# Searching crystals that contain silicon for a target transverse speed of sound

Out of 10 crystals that contain silicon, we look for one with a transverse speed of sound of 4.1 km/s, within 0.1 km/s, and compute the transverse speed of sound one candidate at a time with BEEF-vdW in VASP 6.6.1. We start with what we have, the mean atomic mass of every candidate:

| candidate | mean atomic mass (u) |
|---|---|
| SiO2 (I-42d) | 20.0 |
| RuSiO4 (Cmmm) | 32.2 |
| TaSi3Ge4 (P-43m) | 69.5 |
| W2SiGe3 (Amm2) | 102.3 |
| Ca6SiGeO2 (P4/mmm) | 37.3 |
| HfSiS4 (I4_1/amd) | 55.8 |
| Ca3SiO (Pm-3m) | 32.9 |
| Sr2SiO4 (I4/mmm) | 38.2 |
| Mg3ZnSi2 (Pn-3m) | 32.4 |
| Ca6SiGeO2 (Fm-3m) | 37.3 |

For crystals that contain silicon, earlier results tell us something useful: when the mean atomic mass is higher, the transverse speed of sound is mostly lower. So we let the mean atomic mass steer the search.

We start with Ca3SiO, and its transverse speed of sound comes out at 4.4 km/s. Too high. We move to a higher mean atomic mass and take Sr2SiO4, whose mean atomic mass is 38.2 u. It gives 3.9 km/s. The result is below the target, so we go for a lower mean atomic mass. With Ca6SiGeO2 (P4/mmm), at 37.3 u, we get 4.1 km/s. This crystal meets 4.1 km/s, and we need to look no further.